Task: find the strain along [010] under uniaxial stress at which the effective electron mass of TiO2 (C2/m) reaches 2.346 mₑ, within 0.030 mₑ. Each run calculates the effective electron mass with PBE in Quantum ESPRESSO 7.5. Runs are possible only at 0, +1.2, +2.4 and +3.6 %.

Run 1 at 0 %: 2.025 mₑ.

The first run used an end of the available range and gave a value below the target. Only settings on one side remain, so +1.2 % is run next. It gives 2.153 mₑ.

The last step moved toward the target without reaching it. At +3.6 %, further on, the result is 2.592 mₑ.

Drawing a straight line through the last two runs puts the target at about +2.3 %. The run at +2.4 %, nearest to it, gives 2.348 mₑ.

This is within the tolerance, so the search ends.